The question: which of 9 crystals of four elements has a Young's modulus of 312 GPa, within 10 GPa? We calculate the Young's modulus with PBEsol in the unnamed code, one candidate at a time. For reference, these are the volumes per atom of the candidates from earlier calculations.

| candidate | structure | volume per atom (Å³) |
|---|---|---|
| Th2AsIO2 | P4mm | 21.0 |
| Zn4TeSe2S | Pm | 22.8 |
| TaWMo2P4 | Pmm2 | 14.5 |
| VMoSiC | P3m1 | 11.7 |
| NbV5CoRh | Pmm2 | 13.3 |
| NbAlMoC | P-6m2 | 13.7 |
| Al2Cu2S3O | Pm | 14.9 |
| ZrMo2CN2 | P3m1 | 10.6 |
| Ga3InTe2S4 | Cm | 26.7 |

Earlier results give a guide for crystals of four elements: when the volume per atom is larger, the Young's modulus is mostly lower.

We begin with Zn4TeSe2S, which gives 73 GPa.

The value is too low. Going to a smaller volume per atom, the next candidate is VMoSiC at 11.7 Å³, giving 296 GPa.

By a linear estimate, the target should sit at a volume per atom near 10.9 Å³. So we try ZrMo2CN2, whose volume per atom of 10.6 Å³ is closest, and obtain 307 GPa.

That matches 312 GPa within the tolerance, so this crystal is our answer.